### The strain along [010] under uniaxial stress at which Sc2GaInO6 (Cm) has the wanted volume per atom

I looked for the strain along [010] under uniaxial stress at which the volume per atom of Sc2GaInO6 (Cm) hits 12.650 Å³ (tolerance 0.030 Å³), using PBE in the unnamed plane-wave code. Runs are only available at -1.5, -0.75, 0, +0.75 and +1.5 %.

I started at -1.5 % and got 12.202 Å³. The value is too low, and since stretching a crystal usually gives it more volume, the next run uses -0.75 %. It gives 12.296 Å³. Drawing a straight line through the last two results gives about +2.07 %. At +1.5 %, the closest setting, the result is 12.740 Å³. A straight line through the last two runs reaches the target at about +1.04 %. The nearest available setting is +0.75 %, which gives 12.647 Å³. This is within the tolerance, and the search is done.